**Finding the biaxial strain in the (0001) plane at which W3MoS8 (P-6m2) reaches a wanted mean nearest-neighbour distance**

The task is to find the biaxial strain in the (0001) plane that brings the mean nearest-neighbour distance of W3MoS8 (P-6m2) to 2.4051 Å within 0.0007 Å. I use PBE+D3(BJ) in the unnamed plane-wave code for each run. For the calculations, I am limited to -2.25, -1.5, -0.75 and 0 %.

A first run at -2.25 % yields 2.3919 Å. -0.75 % is the next setting I try, because the value is too low and stretching a crystal usually moves its atoms apart. It yields 2.4007 Å. From the last two points, a straight line gives roughly 0.00 %. The closest setting I can use is 0 %, and it gives 2.4055 Å. This satisfies the tolerance, so no further run is needed.